We look for the biaxial strain in the (0001) plane at which Cd3HgSe2S2 (P3m1) has a mean nearest-neighbour distance of 2.617 Å (to within 0.001 Å), using MACE-MPA-0 in MACE 0.3.16. Runs can be performed at -1, 0, +1 and +2 %, but not at any intermediate setting.

Our first run is at 0 % and gives 2.627 Å.

Given that stretching a crystal usually moves its atoms apart, we step from a result that is too high to −1 %. There we find 2.617 Å. That result meets the target of 2.617 Å within the tolerance, and we stop after two runs.